Using VASP 6.6.1 with G0W0@PBE, 12 crystals that contain arsenic are screened one at a time for a minimum direct gap of 2.070 eV, within 0.050 eV. Structures used here had been relaxed beforehand with PBE.

Known values of mean atomic mass for all candidates are given in the following table.

| candidate | structure | mean atomic mass (u) |
|---|---|---|
| AlGa2SbAs2 | I-4m2 | 73.0 |
| Al4AsP3 | P-43m | 34.5 |
| BaCa2AsP | P4mm | 64.7 |
| Na3VAs2Cl2 | Fmm2 | 42.6 |
| Ga4SbAsP2 | Pmm2 | 67.2 |
| Ga4As3P | I-42m | 66.8 |
| Al2GaAs2P | I-4m2 | 50.8 |
| B2SbAs | P-4m2 | 54.6 |
| Al4AsP3 | Amm2 | 34.5 |
| Al2InSbAs2 | Cm | 73.4 |
| Al4SbAs3 | R3m | 56.8 |
| Si3As4 | P-43m | 54.8 |

Within crystals that contain arsenic, the mean atomic mass and the minimum direct gap have tended to move in opposite directions: those with a higher mean atomic mass mostly have a smaller minimum direct gap. This informs the choice.

Al4SbAs3 was calculated first and gives 1.543 eV. With the result too low, the search moves to Na3VAs2Cl2, whose mean atomic mass is 42.6 u, a lower value. It yields 2.099 eV. Since this crystal fits, the search stops after two runs.